Calculations in the unnamed plane-wave code with r2SCAN+D3(BJ) are used here. They should find the share of S replaced by Br at which As2S3 (P2_1/c) reaches a distance to the site's neighbours of 2.304 Å, within 0.030 Å. For this search, the available settings are 0, 2.78, 4.17 and 8.33 %. Values in between cannot be calculated.

At 2.78 %, the first run gives 2.778 Å. Above target. To learn which way to move, a second run is made at 8.33 %. It gives 2.883 Å.

Wrong direction. We turn around and try 0 %, which gives 2.293 Å. This is within the tolerance. The search ends. For exactly 2.304 Å, interpolation between runs gives about 0.06 %.